## Which of the crystals of space group R3m that contain phosphorus has the density we want

The goal is to find, among 13 crystals of space group R3m that contain phosphorus, one with a density of 3.36 g/cm³ to within 0.08 g/cm³. We compute the density candidate by candidate, using PET-OMat-S in UPET 0.3.1. The table gives the mean atomic mass for all the candidates, known beforehand.

| candidate | mean atomic mass (u) |
|---|---|
| Ga2AsP | 61.34 |
| Al4As3P | 45.46 |
| In5B2As3P4 | 67.46 |
| Ga3B2P5 | 38.57 |
| MgRuP2 | 46.83 |
| GaIn4As4P | 85.97 |
| AlInAsP | 61.92 |
| In4AsP2N | 76.27 |
| AlTlAsP | 84.31 |
| Al2BiP | 73.48 |
| Al2Ga3P5 | 41.80 |
| Ti2AlPd2P | 61.09 |
| AlGaAsP | 50.65 |

Going by earlier results for crystals of space group R3m that contain phosphorus, those whose mean atomic mass is higher mostly have a density that is higher. That steers the next pick.

First up is In4AsP2N, at 5.17 g/cm³. The result exceeds the target, and the search turns to a lower mean atomic mass. The choice is Al2Ga3P5, at 41.80 u, which yields 3.33 g/cm³. That matches 3.36 g/cm³, so the search ends here after two runs.